### Locating the share of Ga replaced by In that yields a desired band gap for Ga2O3 (R-3c)

The aim is a band gap of 1.450 eV (tolerance 0.070 eV) for Ga2O3 (R-3c), to be reached by varying the share of Ga replaced by In. Calculations use PBE in the unnamed plane-wave code. Runs can be carried out only at 0, 25, 50, 75 and 100 %, with no intermediate settings.

We start at 25 % and obtain 1.876 eV. The value is too high. To learn which way to move, a second run at 75 % is made, giving 1.166 eV. Drawing a straight line through the last two results points to about 55 %. The run at 50 %, closest to this, gives 1.487 eV. No further adjustment is required, as this result meets the tolerance.